Calculations with PBEsol, run in GPAW, can tell us at which biaxial strain in its plane the band gap of HfSeS (single layer) comes to 0.855 eV, within a tolerance of 0.020 eV. The crystal structures used here had been relaxed beforehand with a different method, r2SCAN. The calculations can only be carried out at a fixed set of settings, namely -1, 0, +1 and +2 %.

Starting at 0 %, the calculation returns 0.662 eV. That is too low, and a single run does not show which way to move, so a second run is made at +1 %. It gives 0.782 eV. The last two points, joined by a straight line, suggest about +1.6 %. So the next run is at +2 %, the nearest setting, with a result of 0.896 eV. The search ends without a match. Between +1 % and +2 %, which sit next to each other among the available settings, the result passes through 0.855 eV, but neither run lands close enough. Of the two, +2 % comes nearest, at 0.896 eV. Interpolating in a straight line suggests the target would be reached at about +1.6 %.

A summary of all these runs, in the order in which they were made, is given in the table.

| strain (%) | band gap (eV) |
|---|---|
| 0 | 0.662 |
| 1 | 0.782 |
| 2 | 0.896 |